For InN (zinc blende), the thickness of a film with (110) faces giving an electron affinity of 4.495 eV, to within 0.020 eV, was sought through a series of calculations with revTPSS in VASP. The geometries used here came from an earlier relaxation with PBE. At no setting other than 3.6, 5.4, 7.1 and 8.9 Å was a run possible.

The first run, at 3.6 Å, gave 4.222 eV.
The first run, at an extreme setting, had fallen short of the target. With only one direction open, 5.4 Å came next. Its result was 4.490 eV.
The result lay within the tolerance around the target of 4.495 eV, so no further run was made.